### Tuning the mean nearest-neighbour distance of In2AsP (P-4m2) by biaxial strain in the (110) plane

The biaxial strain in the (110) plane is sought at which the mean nearest-neighbour distance of In2AsP (P-4m2) comes to 2.589 Å, to within 0.001 Å. Runs use PBEsol with VASP. Calculations are available only at -0.8, 0, +0.8 and +1.6 %.

A first calculation at 0 % yields 2.577 Å. So far the value is too low. It is known that stretching a crystal usually moves its atoms apart. Accordingly +1.6 % is tried next and yields 2.589 Å. This is within the tolerance of the target, and the search ends after two runs.